The question here is what pressure brings the volume per atom of ZrTiN2 (R-3m) to 10.669 Å³, within 0.040 Å³. Runs with PET-OMat-S in UPET 0.3.1 are used to find it. Calculations exist at 0, 5, 10 and 20 GPa. Settings in between were not run.

Starting at 0 GPa, the calculation gives 10.901 Å³.

The value so far is too high. Since pressure lowers the volume per atom, the next run uses 5 GPa, which gives 10.692 Å³. Since this falls within the tolerance, the search is complete.